### The pressure required for a prescribed lattice parameter b in W2MoS9 (Cmmm)

The aim is to find the pressure at which the lattice parameter b of W2MoS9 (Cmmm) equals 15.491 Å to within 0.020 Å. I use PBE calculations carried out with SIESTA. Only the settings 0, 1.5, 3 and 4.5 GPa could be computed, so the answer has to be chosen from among them.

At 1.5 GPa, the first calculation yields 15.697 Å. At this point my result was too high. It is known that pressure usually shortens the lattice parameters, so the next setting I chose was 3 GPa, and it yielded 15.585 Å.

A linear estimate from the last two points gives about 4.3 GPa. I therefore run at 4.5 GPa, the nearest available setting, and get 15.484 Å. This is close enough to 15.491 Å to meet the tolerance, and I stopped there.